### Screening crystals that contain antimony for a target volume per atom

The question is which of 10 crystals that contain antimony reaches a volume per atom of 28.34 Å³, within 0.40 Å³. Candidates are calculated one after another using PET-OMAD-S in UPET. Each candidate is listed with its mean atomic mass, which is already known.

| candidate | structure | mean atomic mass (u) |
|---|---|---|
| NbV3Fe4Sb4 | P-43m | 79.68 |
| Al2In4SbP5 | Pm | 65.82 |
| AlBSb2 | P3m1 | 70.33 |
| Al4In4Sb7As | Fmm2 | 93.40 |
| In5SbAs2P2 | I-4m2 | 90.77 |
| AlGaIn2Sb4 | Pm | 101.67 |
| Al2SbAs | P-3m1 | 62.66 |
| Ga5Sb3As2 | Imm2 | 86.37 |
| Al3Sb2P | P3m1 | 59.24 |
| Al3SbP2 | P3m1 | 44.11 |

For crystals that contain antimony, earlier calculations found a larger volume per atom mostly where the mean atomic mass is higher. The next candidate is picked on that basis.

First candidate: Ga5Sb3As2, with a volume per atom of 26.05 Å³. That is below the target, so the next candidate should have a higher mean atomic mass: Al4In4Sb7As, whose mean atomic mass is 93.40 u. It gives 30.82 Å³. A linear estimate from the last two results points to a mean atomic mass near 89.74 u. The closest remaining candidate is In5SbAs2P2, at 90.77 u, which gives 28.23 Å³. Close enough to 28.34 Å³, so this crystal is the one looked for.